### How the number of layers is chosen to give PbBr2 (R-3m) a wanted ionisation energy

In this example, the number of layers is sought at which the ionisation energy of PbBr2 (R-3m) reaches 7.01 eV, within 0.01 eV. The question is answered by calculations with rVV10 in the unnamed plane-wave code. The choice of settings is limited, since a run can be set up only at 1, 2, 3 and 5 layers.

The first run is made at 5 layers, and a value of 6.90 eV is obtained. The first run was made at an end of the range, and the value obtained was too low. Only the settings on one side therefore remain, so 3 layers is tried next. It gives 6.96 eV. The target has not yet been reached, although the last step went the right way. A run further on, at 2 layers, gives 7.01 eV. The required accuracy has been reached, and the search is finished with three runs.